Which of the crystals that contain scandium has the wanted minimum direct gap?

We have 12 crystals that contain scandium. We look for one with a minimum direct gap of 2.33 eV, within 0.10 eV. Each candidate is calculated separately with BLYP, using Quantum ESPRESSO. The crystal structures were relaxed beforehand with r2SCAN. The table lists the known mean atomic mass of each candidate.

```
candidate              mean atomic mass (u)
Y2ScGaN4 (R-3m)                       43.56
ScNiSb (half-Heusler)                 75.14
ScTaO4 (I4_1md)                       48.32
ScAlN2 (R3m)                          24.99
Sr2ScNbO6 (P4/mmm)                    40.91
ScTaPb2O6 (P4/mmm)                    73.63
Sr2ScTaO6 (P4/mmm)                    49.71
Ba2ScNbO6 (P4/mmm)                    50.85
Sc2AlInO6 (R3)                        32.77
ScNbO4 (Cmmm)                         33.64
Sc5InN6 (C2/m)                        35.30
Sc3GaO6 (R3)                          30.06
```

Earlier results for crystals that contain scandium show that those with a higher mean atomic mass mostly have a smaller minimum direct gap. We use this to choose the next candidate.

The search begins with Y2ScGaN4, which gives 1.51 eV.

The value falls short of the target. Next is ScNbO4, with a lower mean atomic mass, namely 33.64 u. The calculation gives 2.29 eV.

This crystal meets the target of 2.33 eV. We stop after two runs.